We search 12 films that contain oxygen for one with an ionisation energy of 8.440 eV to within 0.200 eV, computing each candidate in turn with HSE06@PBE in GPAW. All structures had been relaxed with PBEsol prior to these calculations. The table lists the band gap for every candidate, taken from previous calculations.

<table>
<tr><th>candidate</th><th>crystal structure</th><th>film</th><th>band gap (eV)</th></tr>
<tr><td>MgGeO3(001)</td><td>C2/m</td><td>18.7 Å</td><td>4.4</td></tr>
<tr><td>SiGeN2O(001)</td><td>P2_1</td><td>19.2 Å</td><td>4.3</td></tr>
<tr><td>CaHfO2F2(11-20)</td><td>R3m</td><td>5.5 Å</td><td>6.2</td></tr>
<tr><td>Si7Se2O12(0001)</td><td>–</td><td>13 Å, Se at the surface</td><td>3.6</td></tr>
<tr><td>GeTe2O6(010)</td><td>P2_1/c</td><td>6.9 Å</td><td>3.7</td></tr>
<tr><td>ZrSiSO3(110)</td><td>–</td><td>9 Å, S at the surface</td><td>3.4</td></tr>
<tr><td>Al2O3(11-20)</td><td>R3m</td><td>9.0 Å</td><td>5.1</td></tr>
<tr><td>BaO(110)</td><td>rock salt</td><td>9.8 Å</td><td>2.6</td></tr>
<tr><td>Bi2SO2(100)</td><td>I4/mmm</td><td>7.6 Å</td><td>2.4</td></tr>
<tr><td>KNa3O2(111)</td><td>–</td><td>13 Å, K at the surface</td><td>1.8</td></tr>
<tr><td>CaO(001)</td><td>rock salt</td><td>7.2 Å</td><td>4.2</td></tr>
<tr><td>Lu2Si2O7(110)</td><td>C2/m</td><td>5.3 Å</td><td>5.3</td></tr>
</table>

The choice of the next candidate follows a trend seen in earlier results for films that contain oxygen: a larger band gap mostly accompanies a higher ionisation energy.

The first candidate is GeTe2O6(010), with an ionisation energy of 7.409 eV.

Since the value lies below the target, we choose MgGeO3(001), a crystal with a larger band gap (4.4 eV). It returns 7.789 eV.

Drawing a straight line through the last two results suggests a band gap near 5.6 eV. The nearest remaining candidate is Lu2Si2O7(110) (5.3 eV), giving 7.793 eV.

The result falls short of the target. We turn to CaHfO2F2(11-20), whose band gap is larger at 6.2 eV, and obtain 8.424 eV.

The search concludes with this crystal, which matches the target.